At which biaxial strain in the (0001) plane does SnS2 (CdI2 type) reach a minimum direct gap of 1.54 eV, within 0.03 eV? PBE+D3(BJ) calculations in VASP answer this. Runs can be made at -1.6, -0.8, 0, +0.8 and +1.6 % only.

The run at 0 % comes out at 1.74 eV. Too high, and one run shows no direction, so a second run follows at -1.6 %: 1.88 eV. Drawing a straight line through the last two results gives roughly +2.29 %. The closest setting, +1.6 %, yields 1.32 eV. The results at 0 % and +1.6 % bracket the target, so +0.8 % is tried next: 1.53 eV. This lies within the tolerance. Done after four runs. An interpolation between the runs gives about +0.762 % for exactly 1.54 eV.

The runs are listed below in the order in which they were made.

| strain (%) | minimum direct gap (eV) |
|---|---|
| 0 | 1.74 |
| -1.6 | 1.88 |
| 1.6 | 1.32 |
| 0.8 | 1.53 |